Locating the biaxial strain in its plane that sets the mean nearest-neighbour distance of SbP (single layer)

The aim was to find the biaxial strain in its plane that brings the mean nearest-neighbour distance of SbP (single layer) to 2.492 Å, within 0.001 Å. The calculations used PET-OMat-S in UPET 0.3.1. Calculations are available only at 0, +1.5, +3 and +4.5 %.

The starting point was 0 %, which gave 2.468 Å. So far the result is too low. It is known that stretching a crystal usually moves its atoms apart. The search therefore moves to +3 %. There the value is 2.484 Å. A straight line through the last two runs reaches the target at about +4.5 %. The nearest available setting is +4.5 %, which gave 2.492 Å. This lies within the tolerance of the target value. No further runs are needed.